Finding a suitable Debye temperature among crystals of three elements

In this example we search 9 crystals of three elements for one with a Debye temperature of 103 K, within 10 K. Each candidate's Debye temperature is calculated in turn with PBEsol in GPAW 26.7.0. The following table gives the mean atomic mass of each candidate. These values are already known.

```
candidate  structure  mean atomic mass (u)
ZnCd2S3         Imm2                  64.4
RbYS2           R-3m                  59.6
LiInSe2        P-4m2                  69.9
ZnSnO3           R32                  46.4
NaGaS2         I-42d                  39.2
Cs2WI6         Fm-3m                 134.6
Zn2TeSe       Pmc2_1                  84.3
AlInSe2       Pmn2_1                  74.9
Mg4SeO3        Pm-3m                  28.0
```

Earlier results for crystals of three elements show that those with a higher mean atomic mass mostly have a lower Debye temperature. We use this to guide our choice.

We start with Zn2TeSe, whose Debye temperature comes out as 244 K. That is too high, so we pick a crystal with a higher mean atomic mass: Cs2WI6, whose mean atomic mass is 134.6 u. It gives 105 K. The result is near enough to 103 K, and this crystal is the one we wanted.